This memo sets out a search for the share of In replaced by Al giving GaIn3P4 (P-43m) a mean nearest-neighbour distance of 2.416 Å within 0.005 Å, using CHGNet 0.3.0 calculations in the chgnet package. Runs are limited to 0, 33.3, 66.7 and 100 %, and no intermediate settings are available.

At 0 % the result is 2.460 Å. Because the first setting was at the edge of the range and its value was too high, the remaining settings all lie in one direction. 66.7 % follows and returns 2.402 Å.

The results at 0 % and 66.7 % straddle the target. A run at 33.3 %, in between, gives 2.425 Å. Neither 33.3 % nor 66.7 % gives a result within tolerance, although the target of 2.416 Å lies between them and no setting sits between the two. The closer of the pair is 33.3 %, with 2.425 Å. Interpolating linearly gives an estimate of about 46 %.